The aim is to find the biaxial strain in the (0001) plane at which the strain normal to the plane of SiC (P6_3mc) comes to 0.229 %, within 0.020 %. Calculations with PET-OMAD-S in UPET 0.3.1 are used for this. Calculations are possible at -1, -0.5, +0.5 and +1 % and at no other settings.

The search begins at +1 %, with a result of -0.192 %. The value obtained is too low. Physically, a crystal that is stretched in a plane usually gets thinner across it. The search accordingly proceeds to +0.5 %, with a result of -0.097 %. By a linear estimate from the last two runs, the target lies near -1.22 %. The closest available setting, -1 %, gives 0.220 %. This is within the tolerance, and the search ends here.